## Finding the strain along [111] under uniaxial stress that gives Cu (fcc) the wanted density

The aim is to locate the strain along [111] under uniaxial stress for which Cu (fcc) has a density of 8.93 g/cm³, accurate to 0.01 g/cm³, and LAMMPS calculations at the EAM level serve this purpose. Because runs can be performed only at 0, +1, +2 and +3 %, the discussion that follows is confined to these settings.

A calculation at +3 % provides the starting value of 8.80 g/cm³. The result so far was too low, and since stretching a crystal usually lowers its density, the next run used +2 %, which gave 8.85 g/cm³. A straight line through the last two runs reaches the target at about +0.4 %, and the nearest available setting, 0 %, gives 8.93 g/cm³. As this result falls within the tolerance around the target of 8.93 g/cm³, the search stopped at this point.